Matching a wanted electron affinity within films with (010) faces that contain tellurium

Among 8 films with (010) faces that contain tellurium, we search for one whose electron affinity is 4.343 eV within 0.040 eV. The candidates are calculated one by one with LDA, using SIESTA. All structures used here were first relaxed with PBEsol. The table below gives the band gap for each candidate, taken from earlier calculations.

| candidate | crystal structure | film | band gap (eV) |
|---|---|---|---|
| Ge3TeSeS(010) | Cm | 7.9 Å | 0.76 |
| Sb4Te5Se(010) | Cm | 4.2 Å | 1.20 |
| AgIrTe4(010) | P2_1/c | 6.6 Å | 0.20 |
| RbHfAgTe3(010) | P2_1/m | 4.2 Å | 1.34 |
| Hg4TeSeS2(010) | Cm | 4.3 Å | 1.63 |
| Cd3HgTe4(010) | Cm | 11.5 Å | 1.30 |
| Mg4TeSe3(010) | Cm | 6.4 Å | 2.43 |
| PdPtTe4(010) | P2_1/c | 6.8 Å | 0.21 |

In films with (010) faces that contain tellurium, as earlier results show, the electron affinity mostly decreases as the band gap becomes larger. This served as our guide in the search.

1. We start with PdPtTe4(010), which gives 4.841 eV.
2. Since the value is too high, the next choice is Sb4Te5Se(010), with a larger band gap of 1.20 eV. Its result is 3.700 eV.
3. The next candidate is chosen with a straight line through the last two results, which meets the target at a band gap of about 0.64 eV. This is closest to Ge3TeSeS(010) (0.76 eV), which gives 4.284 eV.

It is worth recording how this search ended. The runs completed so far, read alongside the search rule, indicate that the crystal we are looking for should have a band gap between 0.21 eV and 0.76 eV. None of the remaining candidates lies in that window, so the search closes without a result. Of the crystals computed, Ge3TeSeS(010) came closest, with 4.284 eV.